A target Fermi velocity among crystals that contain platinum

Among 12 crystals that contain platinum, I looked for one with a Fermi velocity of 4.10 ×10⁵ m/s, within 0.20 ×10⁵ m/s. I calculated the Fermi velocity with PBEsol in GPAW 26.7.0, one candidate at a time. Here are the candidates with their volume per atom, as found in earlier calculations:

```
candidate,structure,volume per atom (Å³)
Al2PtMo,P4/mmm,14.5
PtMo,CsCl type,15.5
Au3Pt,Cu3Au type,16.7
CoNiPt2,Cmmm,12.9
MnNi2Pt,Pmm2,12.3
ZnAl2Pt,P-3m1,17.3
AlInPt,half-Heusler,19.4
PtIr,P-3m1,14.6
LiZrPt2,Heusler,16.0
Pt2W,Immm,15.0
AlCoPt,half-Heusler,15.9
BaInPt,P-6m2,28.7
```

In my earlier results for crystals that contain platinum, those with a larger volume per atom mostly also have a higher Fermi velocity. I used this to guide the choice, but only within crystals that contain platinum.

For the first candidate, CoNiPt2, I obtained 3.03 ×10⁵ m/s. The value lies below the target, so I went on to PtIr, whose volume per atom is larger (14.6 Å³). It gave 4.04 ×10⁵ m/s. That matches the target of 4.10 ×10⁵ m/s within the tolerance, which makes this crystal the one sought. The search took two runs.